### Finding the biaxial strain in the (010) plane that gives Ba2TiSnO6 (Pmm2) a chosen volume per atom

The question here is which biaxial strain in the (010) plane brings the volume per atom of Ba2TiSnO6 (Pmm2) to 14.04 Å³ within 0.02 Å³. It is answered with PBE calculations in VASP 6.6.1. The choice is limited to -0.5, 0, +0.5 and +1 %, because runs were possible only at these settings.

A first run at 0 % results in 14.08 Å³.

Up to this point the value was too high. It is known that stretching a crystal usually gives it more volume, so the search moved to −0.5 % and obtained 13.98 Å³. Both −0.5 % and 0 % miss the target of 14.04 Å³, one from above and one from below, and no setting lies between them. The closer one is 0 %, which gave 14.08 Å³. Drawing a straight line between the two results gives about −0.20 % for the target.